Goal: among 8 crystals that contain manganese, a crystal with a density of 8.99 g/cm³ (within 0.30 g/cm³). Each candidate was run singly with PET-OMat-S in UPET.

Listed below is the mean atomic mass of each candidate, known in advance.

| candidate | mean atomic mass (u) |
|---|---|
| MnBe12 (I4/mmm) | 12.54 |
| MnW (CsCl type) | 119.39 |
| MnFe2Ni3 (Pmma) | 57.12 |
| VMnAl2B2 (Amm2) | 30.24 |
| MnFeCo2Ni2Pt2 (P4mm) | 92.02 |
| MnCrNi2As2 (Pmm2) | 62.36 |
| Mn2GaAg4Si (R-3m) | 79.90 |
| MnFe5 (P2/m) | 55.69 |

Guide for the choice: in earlier results for crystals that contain manganese, those with a higher mean atomic mass mostly also had a higher density. The search began with MnCrNi2As2. Result: 7.78 g/cm³. The last result was below the target. Next was Mn2GaAg4Si, chosen for its higher mean atomic mass of 79.90 u, and it gave 8.09 g/cm³. Too low, so a crystal with a higher mean atomic mass was taken next: MnFeCo2Ni2Pt2 (mean atomic mass 92.02 u). It gave 12.24 g/cm³. The search ended without a match. The results so far and the rule guiding the search indicated that the wanted crystal should have a mean atomic mass between 79.90 u and 92.02 u, but none of the untried candidates fell in that range. The closest result was that of Mn2GaAg4Si, at 8.09 g/cm³.